The task is to find the biaxial strain in the (0001) plane that brings the volume per atom of CuPt (R-3m) to 13.809 Å³, within 0.030 Å³, with PBEsol calculations in the unnamed plane-wave code. Calculations are available only at 0, +1, +2 and +3 %.

Starting at 0 %, the result is 13.404 Å³. The value so far is too low. Since stretching a crystal usually gives it more volume, the next setting is +1 %, which gives 13.559 Å³.

By a linear estimate from the last two runs, the target lies at about +2.6 %. The nearest setting, +3 %, yields 13.872 Å³. The target lies between the results at +1 % and +3 %, so the next run is at +2 %, between them. It gives 13.714 Å³. The target of 13.809 Å³ lies between the results for the neighbouring settings +2 % and +3 %, yet neither comes within the tolerance. The closer is +3 %, with 13.872 Å³, and a straight line between the two results reaches the target at about +2.6 %.